# Crystals of space group Pm that contain phosphorus: screening by maximum zone-centre phonon frequency without LO shift

12 crystals of space group Pm that contain phosphorus. Looking for a maximum zone-centre phonon frequency without LO shift of 350 cm⁻¹ (within 3 cm⁻¹). One calculation per candidate, GFN1-xTB in tblite.

Volume per atom of the candidates, from earlier calculations:

| candidate | volume per atom (Å³) |
|---|---|
| Al7GaP8 | 21.57 |
| In8As7P | 27.90 |
| AlGa5As3P3 | 22.89 |
| In6As5P | 27.82 |
| AlGa5As5P | 23.41 |
| Ga8As3P5 | 23.00 |
| AlGa3As3P | 23.03 |
| Al6SbAsP4 | 21.90 |
| Ga3SbAs3P | 22.89 |
| In10SbAsP8 | 27.38 |
| AlGa2BiP4 | 22.92 |
| Al2Ga2SbP3 | 22.92 |

We pick using a trend seen before in crystals of space group Pm that contain phosphorus. Those with a larger volume per atom mostly have a lower maximum zone-centre phonon frequency without LO shift. The trend is not assumed beyond crystals of space group Pm that contain phosphorus. First candidate: AlGa5As3P3. Maximum zone-centre phonon frequency without LO shift: 382 cm⁻¹. Over target, so larger volume per atom next. Candidate AlGa3As3P, volume per atom 23.03 Å³. Result: 379 cm⁻¹. The value is too high. With a larger volume per atom of 23.41 Å³, AlGa5As5P is next and gives 364 cm⁻¹. Too high. Next comes In6As5P, whose volume per atom is larger at 27.82 Å³. Its result is 328 cm⁻¹. Under target, so smaller volume per atom next. Candidate In10SbAsP8, volume per atom 27.38 Å³. Result: 349 cm⁻¹. So this crystal meets the target of 350 cm⁻¹. Search finished after five runs.